**Finding a crystal with a wanted minimum direct gap among crystals that contain oxygen**

Which of 13 crystals that contain oxygen has a minimum direct gap of 5.937 eV, within 0.200 eV? The minimum direct gap is calculated with mBJ in VASP, one candidate at a time. The calculations start from structures already relaxed with r2SCAN. The known mean atomic masses of the candidates are listed below.

| candidate | structure | mean atomic mass (u) |
|---|---|---|
| MgGaInO4 | R3m | 38.98 |
| Ta2O5 | Pmm2 | 63.13 |
| ZrAl2O5 | Cmcm | 28.15 |
| ScTaPb2O6 | C2/m | 73.63 |
| Tl3SeO4F | I4/mcm | 86.12 |
| La4NiO8 | Cmmm | 57.10 |
| TiSiGeO6 | P2 | 27.18 |
| HfO2 | fluorite | 70.16 |
| Zr2HfPb3O9 | Cmmm | 75.10 |
| GaBO3 | R-3c | 25.71 |
| LaAlO3 | R3m | 42.78 |
| NaZr2BiO6 | P4mm | 51.04 |
| LaSn2BiO6 | R-3 | 68.13 |

Earlier results for crystals that contain oxygen link mean atomic mass and minimum direct gap: where the mean atomic mass is higher, the minimum direct gap is mostly smaller. This rule guides the search.

The first calculation, for ScTaPb2O6, gives 3.507 eV.

Too low, so the search moves to a lower mean atomic mass. MgGaInO4, at 38.98 u, gives 4.319 eV.

The result is too low. Next is GaBO3, whose mean atomic mass is lower at 25.71 u, and it gives 6.411 eV.

A straight line through the last two results puts the target at a mean atomic mass of about 28.72 u. Of those left, ZrAl2O5 comes nearest (28.15 u), and it gives 5.916 eV.

Its result matches the target of 5.937 eV within the tolerance, and the search stops after four runs.